**Crystals that contain bismuth and their mean nearest-neighbour distances: finding a match**

We're looking among 11 crystals that contain bismuth for one with a mean nearest-neighbour distance of 2.7288 Å, give or take 0.0300 Å. Each candidate is calculated with PBEsol in VASP 6.6.1, one after the other.

What we already know for every candidate is the mean atomic mass, listed here.

| candidate | mean atomic mass (u) |
|---|---|
| Cd3BiAs2P (P-6m2) | 104 |
| GeBiSbSe4 (I-4m2) | 103 |
| Ge6BiAs (R3m) | 90 |
| Y3BiSe2O4 (Amm2) | 70 |
| CaMnFeBi2 (I-4m2) | 114 |
| Ga6In2BiAs6P (Imm2) | 84 |
| CsBiS2 (R-3m) | 102 |
| CrNiBi2O6 (P4mm) | 62 |
| Cd2Ge2Bi3P (C2) | 128 |
| Cu2BiPS2 (I4/mmm) | 72 |
| CoRuBi2O6 (P4/mmm) | 67 |

We can lean on what is known for crystals that contain bismuth. There, those with a higher mean atomic mass have mostly shown a larger mean nearest-neighbour distance, and this guides the choice.

1. For the first run we take Ga6In2BiAs6P and get 2.4740 Å.
2. Since that's too low, we look for a higher mean atomic mass. For CsBiS2 the mean atomic mass is 102 u, and the result is 2.9902 Å.
3. The linear estimate says a mean atomic mass of about 93 u. The best match left is Ge6BiAs, with 90 u, and it comes out at 2.7138 Å.

This result falls within the tolerance, which makes this crystal the one being looked for.